The minimum direct gap of Al3B5N8 (Cm) should come to 5.45 eV, give or take 0.02 eV. We vary the strain along [100] under uniaxial stress and compute the minimum direct gap with GLLB-SC in GPAW. The structures were relaxed beforehand with r2SCAN. The search is limited to -2, -1, 0, +1 and +2 %. Runs at other settings are not possible.

The first run, at -1 %, gives 5.49 eV. Above target. With only one run the direction is unclear, so we test 0 %, which gives 5.58 eV. That moved away from the target. The next run is on the other side, at -2 %. It gives 5.39 eV. No setting meets the target. -2 % and -1 % are neighbours, and the target of 5.45 eV lies between their results. Neither is within the tolerance. The closest is -1 %, with 5.49 eV. A straight line between the two reaches 5.45 eV at about -1.4 %.